## Crystals of space group Cmmm screened for transverse speed of sound

I used MACE-MPA-0+D3(BJ) in MACE 0.3.16 to find which of 12 crystals of space group Cmmm reaches a transverse speed of sound of 5.3 km/s. The tolerance was 0.1 km/s, and each run covered one candidate. Here is the volume per atom of each candidate, taken from earlier calculations.

| candidate | volume per atom (Å³) |
|---|---|
| GeTeO4 | 12.04 |
| Ba3ZrHf2O9 | 14.81 |
| SnTeO4 | 13.55 |
| Ba2SrSn3O9 | 14.11 |
| Sc3AlN4 | 10.51 |
| KLiTa2O6 | 12.43 |
| Sc3TaO7 | 11.83 |
| HfTeO4 | 13.47 |
| Sc3GaN4 | 10.78 |
| HfGeO4 | 11.02 |
| SiGeSn2O8 | 10.48 |
| VAlO4 | 9.47 |

Earlier results tell us something about crystals of space group Cmmm. When the volume per atom is larger, the transverse speed of sound is mostly lower. I relied on that.

The search began with Sc3AlN4. That gives 6.1 km/s.

The result is above the target. I moved to a crystal with a larger volume per atom, GeTeO4 with 12.04 Å³. It comes out at 3.1 km/s.

The linear estimate from the last two results points to a volume per atom near 10.92 Å³. The closest remaining candidate is HfGeO4, with 11.02 Å³. Its result is 3.6 km/s.

This falls short. Sc3GaN4 has a smaller volume per atom, 10.78 Å³, so I tried it next. It gives 5.2 km/s.

That settles it, after four runs in total.